### Search among crystals of space group P6_3/mmc for a given volume per atom

Using r2SCAN in VASP 6.6.1, candidates from 11 crystals of space group P6_3/mmc are calculated one after another to find a volume per atom of 15.07 Å³, within 0.80 Å³.

Known in advance, the mean atomic mass of the candidates is shown below.

\begin{tabular}{lr}
\hline
candidate & mean atomic mass (u) \\
\hline
TiAl3C3 & 23.5 \\
MgReN2 & 59.6 \\
YZn2 & 73.2 \\
HgSe & 139.8 \\
BaAuBi & 181.1 \\
VB2 & 24.2 \\
CaCuAs & 59.5 \\
CrMoN2 & 44.0 \\
NaAuAs & 98.3 \\
YCuO2 & 46.1 \\
ScTlS2 & 78.4 \\
\hline
\end{tabular}

Earlier results for crystals of space group P6_3/mmc show that those with a higher mean atomic mass mostly have a larger volume per atom, and this guides the choice.

The first candidate is TiAl3C3, with a volume per atom of 10.91 Å³. This is too low, so a crystal with a higher mean atomic mass is next: YCuO2, with 46.1 u. It gives 15.33 Å³. That value lies close enough to 15.07 Å³, and this crystal ends the search after two runs.